**Finding the biaxial strain in the (001) plane that gives FeP (Pnma) a set mean nearest-neighbour distance**

We want the biaxial strain in the (001) plane at which the mean nearest-neighbour distance of FeP (Pnma) reaches 2.2316 Å, within 0.0010 Å. PET-OMat-S calculations in UPET 0.3.1 answer this. Only a fixed set of settings is available: 0, +1.5, +3 and +4.5 %.

Run one uses +1.5 % and yields 2.2425 Å.

Physics points the way here: stretching a crystal usually moves its atoms apart. With the value too high, we pick 0 %. The result is 2.2323 Å. This meets the target of 2.2316 Å. The search ends.